Sought here is the pressure at which CaCd2P2 (P-3m1) attains a volume per atom of 20.83 Å³, within 0.08 Å³, as calculated with PBEsol in VASP. Calculations can only be run at 0, 1.5, 3 and 6 GPa.

Starting at 0 GPa, the calculation yields 21.70 Å³. So far the value is too high. Since pressure lowers the volume per atom, the next setting lies on the side that corrects this, and 3 GPa gives 20.78 Å³. With this, the search is complete after two runs.